The question was at which share of Hf replaced by Nb the lattice parameter a of HfN (rock salt) reaches 4.496 Å, to within 0.003 Å. I've tried to answer it with RPBE calculations in VASP 6.6.1. The calculations can only be run at 0, 25, 50 and 75 %.

The first run, at 25 %, gave 4.539 Å. Since the result is above the target and one run says nothing about the direction, I ran a second calculation at 50 %, which came to 4.518 Å. Fitting a straight line to the last two runs points to about 76 %. The run at 75 %, as close to that as the settings allow, gave 4.496 Å. That falls within the tolerance, so no further runs were needed.